The aim is a change in volume per atom of -10.967 % for BaF2 (fluorite), within 0.400 %. The pressure required is searched for with PBEsol+D3(BJ) in VASP. Calculations are available for 2.5, 5, 7.5 and 10 GPa only.

A first run at 5 GPa gives -6.246 %. The value exceeds the target, but the direction of change cannot be told from a single run. A further run at 2.5 GPa gives -3.394 %. A linear estimate from the last two runs places the target at about 9.1 GPa, so the nearest available setting, 10 GPa, is used. It gives -10.823 %. The target of -10.967 % is met within the tolerance, and the search is stopped.